Tuning the mean nearest-neighbour distance of MoO3 (P2_1/m) by biaxial strain in the (001) plane

Task: find the biaxial strain in the (001) plane at which the mean nearest-neighbour distance of MoO3 (P2_1/m) reaches 1.7625 Å, within 0.0006 Å. Calculations with r2SCAN+rVV10 in the unnamed code answer this. Runs are possible only at 0, +1.5, +3 and +4.5 %.

Run one: 0 %, giving 1.7552 Å. The value so far is too low. Since stretching a crystal usually moves its atoms apart, the next setting is +1.5 %. It gives 1.7588 Å. A straight line through the last two runs reaches the target near +3.0 %. The nearest available setting is +3 %, which gives 1.7627 Å. Here the search ends, since the result is within the tolerance.